We determine the pressure at which the mean nearest-neighbour distance of Al3InAs2P2 (R3m) reaches 2.406 Å to within 0.002 Å, using PBEsol calculations performed with VASP. The set of settings at which runs were possible comprises 0, 1, 2 and 4 GPa and no others.

We begin at 0 GPa, which gives 2.416 Å. The value obtained so far is too high. Since pressure usually brings the atoms closer together, the next run used 1 GPa, which gave 2.406 Å. This falls within the tolerance, and the search is accordingly concluded.